# Search among crystals that contain antimony for a target density of states near the Fermi level

Which of 8 crystals that contain antimony has a density of states near the Fermi level of 0.54 states/eV per atom, within 0.02 states/eV per atom? The density of states near the Fermi level is calculated with r2SCAN in the unnamed code, one candidate at a time. The following values of mean nearest-neighbour distance come from earlier calculations on the candidates.

\begin{tabular}{lrr}
\hline
candidate & structure & mean nearest-neighbour distance (Å) \\
\hline
Al2SbAs & P4/mmm & 2.7573 \\
LiYbRhSb & F-43m & 2.8623 \\
PtSb & NiAs type & 2.7700 \\
GaSb & rock salt & 2.8698 \\
AlSb & NiAs type & 2.8613 \\
Li2InSbSe4 & I-4m2 & 2.7821 \\
Sn3Sb & I-42d & 3.0591 \\
Ga2In2Sb3As & R3m & 2.6647 \\
\hline
\end{tabular}

Among crystals that contain antimony, a larger mean nearest-neighbour distance has mostly gone with a higher density of states near the Fermi level in earlier results. The choice of the next candidate relies on this, within crystals that contain antimony only. First candidate: AlSb, giving 0.31 states/eV per atom. This is too low, so a crystal with a larger mean nearest-neighbour distance is next: GaSb, with 2.8698 Å. It gives 0.53 states/eV per atom. This crystal is the one that was looked for. No further candidates are checked.